# A beginner's guide to choosing among crystals that contain zinc by minimum optical phonon frequency

Our question: among 10 crystals that contain zinc, which one has a minimum optical phonon frequency of 115.7 cm⁻¹, to within 4.0 cm⁻¹? Each candidate is calculated separately with r2SCAN in the unnamed plane-wave code. The table below lists the mean nearest-neighbour distance of each candidate, taken from earlier calculations.

| candidate | structure | mean nearest-neighbour distance (Å) |
|---|---|---|
| RbZnF3 | cubic perovskite | 2.224 |
| ZnAg2SiSe2S2 | C2 | 2.304 |
| MgZnSi2O6 | R3 | 1.811 |
| ZrTiZn2O6 | R3 | 1.956 |
| MgHf2ZnO6 | R3 | 2.033 |
| ZnTe | P6_3mc | 2.646 |
| Zn2CdTe3 | P6_3mc | 2.680 |
| MgZnGe2O6 | R3 | 1.895 |
| ZnCuAgGeS4 | I-4 | 2.304 |
| MgZnSn2O6 | R3 | 2.033 |

Earlier results for crystals that contain zinc show that those with a larger mean nearest-neighbour distance mostly have a lower minimum optical phonon frequency. We can use this to guide our choice. To begin, we take MgZnSi2O6, which gives 158.2 cm⁻¹. We are above the target, so we go to MgHf2ZnO6, whose mean nearest-neighbour distance of 2.033 Å is larger. This gives 116.2 cm⁻¹. This lies within the tolerance, so the search ends with this crystal.